This experiment determines, with PET-OMat-S in UPET 0.3.1, the biaxial strain in the (001) plane at which Mg2C3 (Pnnm) has a volume per atom within 0.020 Å³ of 12.565 Å³. The protocol allows calculations at -3.6, -2.4, -1.2 and 0 % and at no intermediate or further settings.

Starting at 0 %, the calculation yields 12.860 Å³. At this stage the result is too high, and stretching a crystal usually gives it more volume. Setting −2.4 % is therefore run next. It gives 12.552 Å³. The result agrees with the target of 12.565 Å³ to within the tolerance, so the search is complete after two runs. Exactly 12.565 Å³ would, by interpolation, correspond to about −2.30 %.